At what share of Fe replaced by Cu does Fe6NiPt (P-6m2) reach a density of states near the Fermi level of 0.65 states/eV per atom, to within 0.02 states/eV per atom? Calculations with PBEsol in SIESTA can settle this. The crystal structures were relaxed beforehand with r2SCAN, not with the method used for these values. The settings available are 0, 33.3, 66.7, 83.3 and 100 %. No other values can be run.

I started at 33.3 %, which gives 0.81 states/eV per atom.

Too high, but a single run doesn't show the trend. A second run at 0 % gives 1.15 states/eV per atom.

The result moved away from the target, so I went the other way, to 66.7 %, which gives 0.77 states/eV per atom.

From the last two results, a straight line hits the target at roughly 88 %. The nearest setting, 83.3 %, gives 0.65 states/eV per atom.

The result is within the tolerance around the target, which ends the search after four runs.